# Matching a target maximum zone-centre phonon frequency without LO shift within crystals that contain tellurium

The task is to find, among 10 crystals that contain tellurium, one with a maximum zone-centre phonon frequency without LO shift of 206 cm⁻¹ within 20 cm⁻¹. Each candidate is calculated in turn with MACE-MPA-0 in MACE 0.3.16.

From earlier calculations, the candidates have the volumes per atom shown in the table.

| candidate | volume per atom (Å³) |
|---|---|
| Sc6TiTe2 (P-62m) | 23.3 |
| ZnPb3Te2S2 (P4/mmm) | 29.6 |
| Ni2PtTeO6 (R3) | 11.8 |
| Zn3HgTeS3 (Cm) | 23.9 |
| Hg2Sn2TeSeS2 (Pmm2) | 26.9 |
| TaReTe2S2 (Imm2) | 23.3 |
| TiTeH2O6 (R-3) | 8.9 |
| Ba4TeSe3 (Pm-3m) | 39.0 |
| Sc12MnCoTe4 (P-62m) | 22.0 |
| Ti4TeO7 (Pmm2) | 14.1 |

For crystals that contain tellurium, earlier results suggest that a larger volume per atom mostly comes with a lower maximum zone-centre phonon frequency without LO shift. The candidates are picked with this in mind.

Starting with TaReTe2S2, the result is 369 cm⁻¹.

That is too high, so a crystal with a larger volume per atom comes next: Hg2Sn2TeSeS2, with a volume per atom of 26.9 Å³. It gives 213 cm⁻¹.

Match found. The search is complete after two runs.